### Setting the density of NiO (P4_2/mmc) through the strain along [100] under uniaxial stress

For NiO (P4_2/mmc), I look for the strain along [100] under uniaxial stress at which the density comes to 6.47 g/cm³, within 0.01 g/cm³, using r2SCAN in the unnamed plane-wave code. Keep in mind that the setup allows -2, -1, 0, +1 and +2 % and nothing else.

My first run is at 0 %. It gives 6.43 g/cm³. At this point the result is too low, and stretching a crystal usually lowers its density. That points to -1 %, and the run there gives 6.47 g/cm³. This meets the target 6.47 g/cm³ within the tolerance, so no further runs are needed.